Matching a wanted ionisation energy among films with (11-20) faces

Our task is to find, among 12 films with (11-20) faces, a crystal whose ionisation energy is 6.966 eV, within 0.090 eV. Each candidate is calculated in turn with HSE06, using VASP. The crystal structures used here had been relaxed beforehand with PBE. Earlier calculations give the following values of band gap for the candidates.

```
candidate         crystal structure              film  band gap (eV)
MgAl2N2(11-20)                 R-3m             4.5 Å          0.922
CuAgCl2(11-20)                 P3m1             7.9 Å          2.909
AlAs(11-20)                wurtzite             4.0 Å          2.745
Al3As2P(11-20)                 P3m1             4.0 Å          2.786
Si3Sn(11-20)                   P3m1  12.2 Å, H-capped          1.436
MgZnO2(11-20)                  P3m1             6.6 Å          3.813
MgSiO3(11-20)                   R3c             9.8 Å          5.051
AlGaPN(11-20)                  P3m1            10.6 Å          1.218
SiGe5(11-20)                   P3m1   6.1 Å, H-capped          1.973
Ca2TeSe(11-20)                 R-3m             8.7 Å          2.665
Al2GaSb3(11-20)                P3m1             4.4 Å          1.944
AlGaCu2O4(11-20)              P-3m1             7.4 Å          2.295
```

A useful guide comes from earlier results for films with (11-20) faces. Those with a larger band gap mostly have a higher ionisation energy, so we pick candidates with this in mind.

First we calculate Ca2TeSe(11-20) and find 4.989 eV. The value lies below the target. Moving to a larger band gap, we calculate MgZnO2(11-20), whose band gap is 3.813 eV, and get 6.961 eV. That is close enough to the target of 6.966 eV, so this crystal is our answer.